At which strain along [1-100] under uniaxial stress does the band gap of AlInO3 (R3c) reach 2.332 eV, within 0.005 eV? Calculations with PBEsol in ABINIT 10.8.3 answer this. Calculations can be done at -1, 0, +1 and +2 % and at no other setting.

The first value, obtained at 0 %, is 2.420 eV. The value is too high. Since a single run does not show the direction, a second one follows at −1 % and gives 2.433 eV. The last step went the wrong way, so the next run is at +2 %, on the other side. It gives 2.331 eV. With this value the target of 2.332 eV is met, and no further run is needed. Between the runs, an interpolation gives about +1.98 % as the setting for exactly 2.332 eV.

All runs described in this section are collected in the following table in the order they were carried out.

| strain (%) | band gap (eV) |
|---|---|
| 0 | 2.420 |
| −1 | 2.433 |
| 2 | 2.331 |